Here the search runs over 11 crystals of space group Cm: the aim is a Debye temperature of 237.77 K, within 10.00 K, and each candidate is calculated on its own with r2SCAN in the unnamed code. Earlier calculations already give the mean nearest-neighbour distance of each candidate, as the table below shows.

```
candidate    mean nearest-neighbour distance (Å)
In3Ag3Te5Se                               2.8928
Sc2AlIn3N6                                2.0195
AlGaInSb3                                 2.6878
CrPdPt3                                   2.7487
Cu4SiGeTe6                                2.5478
CuAgSi4P6                                 2.2502
ZnCdTe2                                   2.6961
Si10GeC                                   2.2082
Sc2AlBP4                                  2.2288
Si7Ge4Pb                                  2.3951
W2P3N                                     2.0371
```

Looking at earlier results for crystals of space group Cm, a larger mean nearest-neighbour distance generally comes with a lower Debye temperature. This trend, limited to crystals of space group Cm, shapes the search.

The search opens with Sc2AlBP4, and the result is 369.94 K.

Too high, so we turn to a larger mean nearest-neighbour distance, choosing Cu4SiGeTe6 (2.5478 Å), which gives 234.72 K.

With that result, the search has found its crystal, after two runs.